### Effect of pressure on the shortest interatomic distance of Ge (Im-3m)

Calculations with PBEsol in the unnamed plane-wave code were run to find the pressure that brings the shortest interatomic distance of Ge (Im-3m) to 2.492 Å, within 0.007 Å. At present, runs can be set up at -2, -1, 0, 0.3, 0.7, 1.5, 3, 5, 7.5 and 10 GPa only.

At 0 GPa, the first run gives 2.477 Å. So far the value is too low. Since pressure usually brings the atoms closer together, the next setting lies on the side that corrects this, and −2 GPa gives 2.513 Å.

A straight line through the last two runs reaches the target at about −0.83 GPa. The nearest available setting is −1 GPa, which gives 2.494 Å. With this, the search is complete after three runs.

Listed in the following table are all runs, in the order they were made.

```
pressure (GPa),shortest distance (Å)
0,2.477
-2,2.513
-1,2.494
```